Search over pressure for a set Grüneisen parameter in ZnO (zinc blende)

PBEsol calculations in VASP are used to find the pressure that gives ZnO (zinc blende) a Grüneisen parameter of 0.445. A result within 0.020 counts as a match. No setting other than 0, 1.5, 3 and 6 GPa is open for a run.

First run: 0.520 at 0 GPa. The first run sat at the edge of the available settings. It came out too high. Settings on only one side are left to try. The run with 3 GPa gives 0.362.

The last two points, joined by a straight line, meet the target at about 1.4 GPa. The closest setting on offer is 1.5 GPa. There the value is 0.441. The search ends here, after three runs. The result is within the tolerance.

The complete set of runs is tabulated here in sequence.

<table>
<tr><th>pressure (GPa)</th><th>Grüneisen parameter at 300 K</th></tr>
<tr><td>0</td><td>0.520</td></tr>
<tr><td>3</td><td>0.362</td></tr>
<tr><td>1.5</td><td>0.441</td></tr>
</table>